The elastic constant C13 of SnS2 (CdI2 type) as a function of pressure

My aim in this section is to find the pressure at which SnS2 (CdI2 type) attains an elastic constant C13 of 19.42 GPa, to within 0.70 GPa. The calculations were done with PBE+D3(BJ), using Quantum ESPRESSO. The available data are limited to the settings 0, 0.5, 1 and 1.5 GPa.

The run at 0 GPa, with which I began, gives 14.35 GPa.

I began at one end of the range of settings, and the result there was too low. All remaining candidates lie on the opposite side, so the second run uses 0.5 GPa. It gives 18.01 GPa.

I continued in the same direction, to 1 GPa, since the previous step had not gone far enough. The result there is 21.55 GPa.

The search ends without a setting that satisfies the tolerance. I find the target of 19.42 GPa enclosed by the results of the neighbouring settings 0.5 GPa and 1 GPa, yet both miss it by too much. The closest result is 18.01 GPa, for 0.5 GPa. Interpolating linearly between the two, I estimate that the target would be reached at about 0.70 GPa.